This part looks for the share of Ge replaced by Si that gives Ge (diamond) a Poisson's ratio of 0.2132, within 0.0001. All runs use PBEsol in the unnamed code. The settings we can compute are limited to 0, 37.5, 50, 87.5 and 100 %.

At 100 %, the first run gives 0.2312. A first run at the outermost setting gave a value that was too high. The only way to go from there is toward the other end, so we tried 87.5 % next and got 0.2283. A linear estimate based on the last two runs gives about 22 %. The closest available choice is 37.5 %, which yields 0.2134. The last step went the right way but not far enough, so we go further, to 0 %. That gives 0.2132. This is close enough to the target of 0.2132, and the search ends after four runs.